For 11 crystals of space group P4/mbm that contain arsenic, the aim is to find one with a formation energy of -0.192 eV/atom (tolerance 0.020 eV/atom). The formation energy was obtained one candidate at a time, using PBE in VASP 6.6.1.

Values of volume per atom known from earlier calculations are listed below for each candidate:

```
candidate     volume per atom (Å³)
Y9Co2As4                      23.4
Dy4Zr5Ni2As4                  20.8
Zr7Hf2Co2As4                  18.8
Hf9Co2As4                     18.3
V9Co2As4                      13.7
Dy9Ni2As4                     23.3
Dy9Co2As4                     23.3
Zn2Ni5B2As                    10.9
Tm4Zr5Fe2As4                  20.3
Er4Zr5Co2As4                  20.3
Zr9Co2As4                     18.9
```

The choice was guided by a trend seen in earlier results for crystals of space group P4/mbm that contain arsenic: a larger volume per atom mostly comes with a lower formation energy.

Zr9Co2As4 was calculated first and gives -0.824 eV/atom. Too low a value is obtained, so the search moves to a smaller volume per atom. Zn2Ni5B2As, at 10.9 Å³, gives -0.189 eV/atom. This crystal is thus the one that was sought, found after two runs.